**Looking through crystals that contain titanium for the maximum zone-centre phonon frequency without LO shift we are after**

We have 11 crystals that contain titanium. We want one with a maximum zone-centre phonon frequency without LO shift of 119.32 cm⁻¹, give or take 20.00 cm⁻¹. Each candidate is calculated separately with SevenNet-l3i5 in SevenNet. We start from what earlier calculations give us. That is the mean nearest-neighbour distance of every candidate, listed below.

| candidate | mean nearest-neighbour distance (Å) |
|---|---|
| HfTiRu2O8 (P4mm) | 2.119 |
| HfTiSi3Ge (C2) | 2.629 |
| TiAu (CsCl type) | 2.839 |
| CaZrTi2O6 (Fm-3m) | 2.101 |
| TiNbN2 (Pmm2) | 2.191 |
| TiNb2N3 (P-3m1) | 2.178 |
| TiSiO4 (P6_3mc) | 1.663 |
| Hf2TiTaO8 (P2/m) | 2.030 |
| TiMo3N4 (P2/m) | 2.165 |
| YTiAl2O6 (P4/mmm) | 1.979 |
| PbTiO3 (cubic perovskite) | 2.150 |

We can lean on earlier results for crystals that contain titanium. In those, the maximum zone-centre phonon frequency without LO shift is mostly lower where the mean nearest-neighbour distance is larger. So we pick candidates with that in mind.

The search begins with HfTiRu2O8. Its maximum zone-centre phonon frequency without LO shift is 680.93 cm⁻¹. Too high. We move to TiAu, whose mean nearest-neighbour distance is larger at 2.839 Å. That gives 123.15 cm⁻¹. This is close enough to 119.32 cm⁻¹. So this crystal is the one we wanted.